Matching a target density among crystals of space group P3m1

Among 9 crystals of space group P3m1, a crystal with a density of 10.10 g/cm³, within 0.20 g/cm³, was sought. Candidates were calculated one after another with PBEsol in VASP.

For all candidates, the mean atomic mass had been known in advance:

| candidate | mean atomic mass (u) |
|---|---|
| Al3CoNi | 39.71 |
| Al2SbAsP2 | 52.10 |
| Zn3TeC | 67.15 |
| Fe2CuPd | 70.41 |
| Sc4AlGa3N8 | 33.00 |
| CaGaAgSb2 | 92.24 |
| B3SbAsP | 43.35 |
| ZrHf2B2C | 80.31 |
| Al6CoRu3 | 52.40 |

For crystals of space group P3m1, earlier results showed that the density was mostly higher where the mean atomic mass was higher. The search made use of this.

The first candidate was Fe2CuPd, with a density of 9.44 g/cm³.

This was too low, so a crystal with a higher mean atomic mass came next: ZrHf2B2C, with 80.31 u. It gave 9.97 g/cm³.

This crystal was the one sought, and no further candidates were examined.